I want to find the share of As replaced by Sb at which AlIn4As2P3 (Cm) has a lattice parameter c of 17.6171 Å, within 0.0400 Å. For this, I run PET-MAD-S 1.6 calculations in UPET 0.3.1. My calculations are restricted to the settings 0, 25, 50, 75 and 100 %, so I cannot evaluate any value in between.

At 0 %, the first calculation yields 17.2614 Å.

Because the starting setting was already at the edge of the range and its result was too low, the search can only move in one direction. I take 50 % and obtain 17.5957 Å.

This is close enough to 17.6171 Å, so no further run is needed.